## Locating the biaxial strain in the (001) plane at which Sr2Ti3PbO9 (P4/mmm) attains a target volume per atom

For Sr2Ti3PbO9 (P4/mmm), we seek the biaxial strain in the (001) plane that yields a volume per atom of 11.841 Å³ to within 0.020 Å³, by means of PET-MAD-S 1.6 calculations in UPET 0.3.1. No settings other than -1, -0.5, 0, +0.5 and +1 % were included in the calculations.

At 0 %, the first run returns 11.985 Å³.

The present value is too high. Because stretching a crystal usually gives it more volume, the appropriate next setting is -1 %, and this yields 11.829 Å³.

As this matches 11.841 Å³ within the tolerance, the procedure is complete after two runs.